Crystals that contain silicon with a chosen bulk modulus

Which of these 10 crystals that contain silicon has a bulk modulus of 133.4 GPa, within 4.0 GPa? The bulk modulus is calculated with PET-OMAD-S in UPET, one candidate at a time. For each candidate, the volume per atom is known from earlier calculations:

\begin{tabular}{lr}
\hline
candidate & volume per atom (Å³) \\
\hline
Ni3Si (Cu3Au type) & 10.372 \\
HfVSiGe (Cm) & 15.547 \\
Hf2Si2PBr (P4mm) & 17.187 \\
Ag2SiO3 (Cmcm) & 14.197 \\
VSi2 (I4/mmm) & 12.514 \\
Zr2TiNbSi8 (Amm2) & 15.275 \\
TaMoSi2Ge2 (Cm) & 14.592 \\
SiGe2PbO8 (Cmm2) & 10.093 \\
HfTi2NbSi8 (Pm) & 14.573 \\
TiNbSi2Ge2 (C2) & 14.893 \\
\hline
\end{tabular}

In earlier results for crystals that contain silicon, the ones with a larger volume per atom mostly had a lower bulk modulus. This serves as a guide for the search.

A first calculation for VSi2 yields a bulk modulus of 175.2 GPa. That is above the target. Next comes HfTi2NbSi8, with a larger volume per atom of 14.573 Å³, and it gives 137.8 GPa. The last two results, joined by a straight line, suggest a volume per atom of about 14.815 Å³. Next is therefore TiNbSi2Ge2, at 14.893 Å³, the nearest remaining candidate, giving 140.9 GPa. Against the rule of thumb, TiNbSi2Ge2 ends up further from the target. Clearly the volume per atom is not the only thing that matters here, so the search continues. To bring the value down, a crystal with a larger volume per atom is needed. HfVSiGe, with a volume per atom of 15.547 Å³, gives 134.6 GPa. So this is the crystal in question, and the search stops after four runs.